For RbBr (rock salt), the task is to locate the pressure that gives a volume per atom of 37.91 Å³, with a tolerance of 0.40 Å³. The runs are done with rSCAN in GPAW. The calculations can only be run at the following settings: 0, 1.5, 3 and 4.5 GPa.

At 4.5 GPa, the starting point, the result is 34.02 Å³.

As pressure lowers the volume per atom, and the present value is too low, the search moves towards 3 GPa. With this setting we obtain 35.70 Å³.

A linear estimate based on the last two runs places the target at roughly 1.0 GPa. At 1.5 GPa, the closest setting we can use, the result is 37.95 Å³.

This result is close enough to the target of 37.91 Å³, and the search stops after three runs.